# Tuning Si2Sn3 (Cm) to a wanted volume per atom by varying the biaxial strain in the (001) plane

The question is at which biaxial strain in the (001) plane the volume per atom of Si2Sn3 (Cm) reaches 27.825 Å³, within 0.050 Å³. I answered it with PBEsol calculations in VASP. The choice is limited to -3, -2, -1 and 0 %, so any answer has to be one of those.

Starting at 0 %, the run gives 28.222 Å³. The value so far is too high. Since stretching a crystal usually gives it more volume, the next setting to try is -2 %, and that gives 27.518 Å³.

Fitting a straight line to the last two runs suggests -1.1 %. The closest setting on offer is -1 %, and the result is 27.858 Å³. The result is within the tolerance around the target, which ends the search after three runs.

For reference, here are all the runs described above, in the order they were made:

```
strain (%)  volume per atom (Å³)
0                         28.222
-2                        27.518
-1                        27.858
```